### Locating a specified band gap among crystals of three elements

One candidate at a time, HSEsol calculations in VASP give the band gap of 13 crystals of three elements, until one reaches 6.2 eV within 0.2 eV. Before these calculations, all structures had been relaxed with PBEsol. The mean atomic mass of each candidate is already known and is listed below.

```
candidate,structure,mean atomic mass (u)
ZnHgS2,P3m1,83
BaPbO3,cubic perovskite,79
ZrSi5Ge6,P3m1,56
GaInSb2,Ima2,107
GeSnO2,P4mm,56
YAlN2,P4/mmm,36
BaCd2P2,P-3m1,85
Lu3YO6,R3,71
NaLi5Sb2,P3m1,38
V3MoSe8,C2/m,73
KZnF3,cubic perovskite,32
YSc3O6,R3,32
Ga2InSb3,P3m1,103
```

Among crystals of three elements, a higher mean atomic mass mostly goes with a smaller band gap, according to earlier results. This guides the choice of candidates.

1. Calculation of NaLi5Sb2 comes first and gives 1.1 eV.
2. With the value too low, KZnF3 follows, with a lower mean atomic mass of 32 u. It yields 6.1 eV.

That is within the tolerance, which ends the search with this crystal.